Of 11 crystals of space group C2/m, which reaches a formation energy of -2.791 eV/atom, within 0.100 eV/atom? Calculations with PBEsol in VASP answer this, one candidate at a time. Known mean atomic mass of the candidates:

| candidate | mean atomic mass (u) |
|---|---|
| TaPt2Te2Se4 | 126.9 |
| Ta3Nb2C5 | 78.9 |
| Hf2NbGeO8 | 54.2 |
| ZrTaCo4Si4 | 62.0 |
| Al4GeO8 | 23.7 |
| HfTi3O8 | 37.5 |
| ScAlN2 | 25.0 |
| Zr5WN6 | 60.3 |
| LiAgF | 44.6 |
| SnPb4Te5 | 158.6 |
| Sb4Te3Se3 | 110.7 |

Among crystals of space group C2/m, those with a higher mean atomic mass have mostly had a higher formation energy in earlier results, and the search uses this. The search starts with ZrTaCo4Si4, which gives -0.734 eV/atom. The value lies above the target, so Al4GeO8 is chosen for its lower mean atomic mass, 23.7 u. It yields -2.815 eV/atom. The result is within the tolerance. This crystal is the one sought, found after two runs.